## Candidate crystals of three elements for a prescribed band gap

Which of 11 crystals of three elements has a band gap of 1.489 eV, within 0.100 eV? Calculations with PBEsol+D3(BJ) in GPAW are run for one candidate at a time. The geometries used here come from an earlier relaxation with PBEsol.

The candidates and their known mean atomic masses are listed below.

| candidate | structure | mean atomic mass (u) |
|---|---|---|
| Cs2SnCl6 | Fm-3m | 66.4 |
| LiMgN | P4_2/mmc | 15.1 |
| Hg5TeSe4 | Imm2 | 144.6 |
| Ga2CdSe4 | I-4 | 81.1 |
| Na2CdS2 | Ibam | 44.5 |
| Li2SnO3 | Cmc2_1 | 30.1 |
| CaTeO4 | I4_1/a | 38.6 |
| Mg5TeSe4 | Imm2 | 56.5 |
| Ca2CdN2 | I4/mmm | 44.1 |
| NaHS | Pmc2_1 | 18.7 |
| Na4H3F | P4/mmm | 14.2 |

For crystals of three elements, the band gap has mostly decreased as the mean atomic mass increased in earlier results. The choice of the next candidate follows this pattern.

1. The calculation begins with NaHS and yields 3.021 eV.
2. Too high a value calls for a higher mean atomic mass. The candidate Cs2SnCl6, with 66.4 u, is calculated next and gives 2.597 eV.
3. Since the result is too high, a candidate with a higher mean atomic mass is chosen. Ga2CdSe4 has a mean atomic mass of 81.1 u and gives 1.381 eV.

The search ends without a match. The results so far and the rule that guided the search put the mean atomic mass of the wanted crystal between 66.4 u and 81.1 u. None of the untried candidates falls in that range. The closest result was that of Ga2CdSe4, at 1.381 eV.